Using revPBE in ABINIT, I looked for the strain along [001] under uniaxial stress that brings the band gap of Al3AsP2 (Imm2) to 1.496 eV, to within 0.006 eV. The crystal structures were relaxed beforehand with a different method, PBEsol. I should say that runs are possible at -2.25, -1.5, -0.75 and 0 % and at nothing in between.

The first run, at -2.25 %, gave 1.383 eV. Next comes -1.5 %, with a result of 1.452 eV. The reason for this choice is that the first run, at an end of the available settings, gave a value that was too low, which leaves only one side open. A straight line through the last two runs reaches the target at about -1.02 %. The nearest setting available is -0.75 %, which gave 1.496 eV. That meets the target within the tolerance, so there was no need to go further. In all, the search used three runs.